Using LDA in VASP 6.6.1, we look for the biaxial strain in the (001) plane that brings the volume per atom of TiMoSi2 (Pmm2) to 13.980 Å³, within 0.020 Å³. The set of allowed settings is limited to -1.5, -0.75, 0, +0.75 and +1.5 %.

The search begins with a run at 0 %, which gives 14.054 Å³.

We know that stretching a crystal usually gives it more volume. With the current value too high, this points to −1.5 % as the next setting, which gives 13.922 Å³.

If we draw a straight line through the last two results, it meets the target at roughly −0.84 %. We use the closest setting, −0.75 %, and obtain 13.981 Å³.

This meets the tolerance, and the search finishes.